Using PBEsol in Quantum ESPRESSO 7.5, we looked for the biaxial strain in the (001) plane at which the in-plane stress of ScAs (rock salt) equals 5.0 GPa to within 0.6 GPa. The settings open to us are -2.4, -1.2, +1.2 and +2.4 %, and no runs are possible in between.

Starting from +1.2 %, the result is 2.7 GPa.

Our current value is too low. Physics points the way here: more stretching needs more tensile stress. Following that, we moved to +2.4 % and obtained 4.9 GPa.

That is close enough to the target of 5.0 GPa, and no further runs are needed.